At what pressure does the density of states near the Fermi level of NbSbTe4 (P-6m2) come to 0.863 states/eV per atom, give or take 0.005 states/eV per atom? This search answers the question with PBE+D3(BJ) calculations run in the unnamed plane-wave code. Runs are available at 0, 1, 2 and 4 GPa and at no other settings.

At 0 GPa, the starting point, the calculation yields 0.886 states/eV per atom.

With the first run at a limit of the range and its value too high, the remaining choices all lie on one side. The run at 1 GPa yields 0.866 states/eV per atom. The result is close enough to the target of 0.863 states/eV per atom, and no further runs are needed.